Finding the share of B replaced by Al that gives BN (zinc blende) a chosen density

Which share of B replaced by Al gives BN (zinc blende) a density of 3.524 g/cm³, within 0.010 g/cm³? Calculations with LDA, carried out in CP2K, settle this. Runs can be carried out at 0, 25, 50, 75 and 100 %, and at no other setting.

At 100 %, the first calculation gives 3.347 g/cm³. The first run used an extreme setting, and its value was too low. Only settings on one side therefore remain. The next run uses 50 %. It gives 3.485 g/cm³. Fitting a straight line through the last two runs suggests about 36 %. At 25 %, the nearest available setting, the value is 3.529 g/cm³. With this value the target is reached within the tolerance. The search is complete.